This section shows how the strain along [010] under uniaxial stress needed for a transverse strain of −0.61 % in TaW2Mo (P2/m) can be found by calculation. We accept a deviation of 0.06 % and use PBE in VASP. It should be kept in mind that runs are possible at -2, -1, +1 and +2 % and at no other settings.

We begin at +1 % and obtain −0.31 %. The value so far is too high. We know that a crystal that is stretched in one direction usually shrinks across it, so the next setting to try is +2 %. It gives −0.60 %. This is within the tolerance of the target, so the search ends here after two runs.